Question: at which share of Hf replaced by Sn does the density of HfC (zinc blende) reach 7.64 g/cm³, within 0.20 g/cm³? Answered with PBE calculations in CP2K 2026.2. Only the settings 0, 25, 50, 75 and 100 % are open for runs.

At 100 % the calculation gives 6.49 g/cm³. The first run used a setting at one end of the available range, and its value came out too low. Only settings on one side remain, so the next run uses 50 %. It gives 8.08 g/cm³.

A straight line through the last two runs reaches the target at about 64 %. Nearest available setting: 75 %, giving 7.27 g/cm³. Result of the search: no suitable setting. The neighbouring settings 50 % and 75 % give results on either side of 7.64 g/cm³, both outside the tolerance. 75 % comes closest, with 7.27 g/cm³. On a straight line between the two results, 7.64 g/cm³ is reached at about 64 %.